Among 10 crystals that contain hafnium, we seek an electron–phonon coupling constant of 0.43, within 0.01. Each trial is one PBEsol calculation in the unnamed plane-wave code.

Start from Drude plasma energy, known for each candidate from earlier calculations.

| candidate | structure | Drude plasma energy (eV) |
|---|---|---|
| HfTaCN | R3m | 7.002 |
| ZrHfSiB | P4/mmm | 5.446 |
| HfTi2CN2 | P-3m1 | 6.081 |
| HfWSi | Ima2 | 2.693 |
| Hf2TaC3 | I4/mmm | 5.635 |
| HfTi2N | Cmmm | 3.562 |
| Zr2HfC3 | P-3m1 | 3.270 |
| Hf4O | Pm-3m | 4.813 |
| HfTaSi | Ima2 | 3.993 |
| Hf2TiC2N | P-3m1 | 5.157 |

Earlier results for crystals that contain hafnium show Drude plasma energy and electron–phonon coupling constant mostly rising together: a higher Drude plasma energy, a larger electron–phonon coupling constant. The next candidate is chosen accordingly.

First, HfTaSi. Its electron–phonon coupling constant comes out as 0.37.

Too low, so the next pick has a higher Drude plasma energy: Hf4O, 4.813 eV, giving 0.39.

A straight line through the last two results puts the target at a Drude plasma energy of about 6.453 eV. Of the crystals left, HfTi2CN2 comes nearest (6.081 eV), and it gives 0.53.

A linear estimate places the target at about 5.175 eV in Drude plasma energy. Of the remaining crystals, Hf2TiC2N (5.157 eV) is nearest. Result: 0.28.

The last two results, on a straight line, meet the target at a Drude plasma energy of about 5.711 eV. Nearest among those left: Hf2TaC3, 5.635 eV, giving 0.44.

This crystal meets the tolerance and ends the search.